Screening crystals that contain hafnium for a target minimum direct gap

Target: a minimum direct gap of 4.2 eV, within 0.1 eV, among 16 crystals that contain hafnium. Each candidate is calculated separately with PBEsol in Quantum ESPRESSO 7.5.

From earlier calculations, the formation energy of each candidate is already known:

```
candidate                  formation energy (eV/atom)
HfGeO4 (Pmmn)                                  -2.460
Zr3HfSe8 (C2/c)                                -1.207
HfTiGe2O6 (Amm2)                               -2.357
HfSiO4 (Fmmm)                                  -3.038
BaCaHf2O6 (I-42m)                              -3.442
SrHfS3 (cubic perovskite)                      -1.744
ZrHfTi2O8 (C222)                               -3.319
HfSiO4 (P4/nbm)                                -3.194
HfSi4C5 (R3m)                                  -0.133
Zr2HfTiO8 (R3m)                                -3.357
HfGeO3 (R3m)                                   -2.573
Zr2HfTiSe8 (Amm2)                              -1.145
HfSiO4 (I4_1md)                                -3.044
ZrHfTiGeO8 (I-4)                               -3.039
HfPdSn (half-Heusler)                          -0.076
SrMgHfPbO6 (Pmm2)                              -2.340
```

Past results on crystals that contain hafnium point one way. A higher formation energy usually comes with a smaller minimum direct gap, and that helps decide what to try.

1. Candidate 1 is SrHfS3, with a minimum direct gap of 1.1 eV.
2. The result is below the target, so the next candidate should have a lower formation energy. Zr2HfTiO8 has -3.357 eV/atom and comes out at 2.1 eV.
3. That's too low, so next is a crystal with a lower formation energy: BaCaHf2O6, at -3.442 eV/atom. It gives 4.2 eV.

This result fits, so this crystal is the answer and the search ends.